Which biaxial strain in the (0001) plane brings the volume per atom of SiC5 (P3m1) to 7.029 Å³, within 0.020 Å³, was established by successive PBEsol calculations with VASP 6.6.1. Only the settings -1.5, -0.75, 0, +0.75 and +1.5 % can be examined, as the runs are restricted to these values.

At 0 %, the initial run yields 7.186 Å³. Because stretching a crystal usually gives it more volume, a result that is too high points to the side of the range where -0.75 % lies, and the run at that setting gave 7.089 Å³. A linear estimate based on the two most recent runs places the target near -1.21 %, so the next calculation is made at -1.5 %, the closest available setting. It yields 6.993 Å³. The search ended without a suitable setting. The target of 7.029 Å³ lies between the results for the neighbouring settings -1.5 % and -0.75 %, but neither comes within the tolerance. The closer of the two is -1.5 %, with 6.993 Å³, and a straight line between the two results reaches the target at about -1.22 %.